Here we search for a volume per atom of 28.9 Å³, within 0.5 Å³, among 14 crystals of space group Imm2 that contain antimony. Candidates are calculated one at a time with PBEsol in VASP. We already know the mean atomic mass of all candidates. They are listed below.

| candidate | mean atomic mass (u) |
|---|---|
| Sc2Al2GaSb5 | 82 |
| Al2B3Sb5 | 70 |
| Al6InSb5As2 | 74 |
| Ga4InSb3P2 | 82 |
| In2BSbAs2 | 85 |
| AlSb2P3 | 61 |
| Al2GaSbP2 | 51 |
| GaIn4Sb3As2 | 104 |
| In5Sb3P2 | 100 |
| AlGa4Sb5 | 91 |
| BaSrCa2Sb2O | 81 |
| GaIn2Sb3 | 111 |
| GaB2Sb2As | 68 |
| Al3In2Sb5 | 92 |

Earlier results for crystals of space group Imm2 that contain antimony show that those with a higher mean atomic mass mostly have a larger volume per atom. We use this to guide the choice. Starting with Al3In2Sb5, we get a volume per atom of 31.3 Å³. The result is above the target. We therefore pick a crystal with a lower mean atomic mass, Sc2Al2GaSb5 (82 u), and get 31.2 Å³. We need a lower result, which points to a lower mean atomic mass. Al2B3Sb5, with 70 u, gives 21.9 Å³. A straight line through the last two results puts the target at a mean atomic mass of about 79 u. Of the remaining candidates, BaSrCa2Sb2O (81 u) comes nearest, and it gives 29.0 Å³. This lies within the tolerance of the target, so we have found our crystal.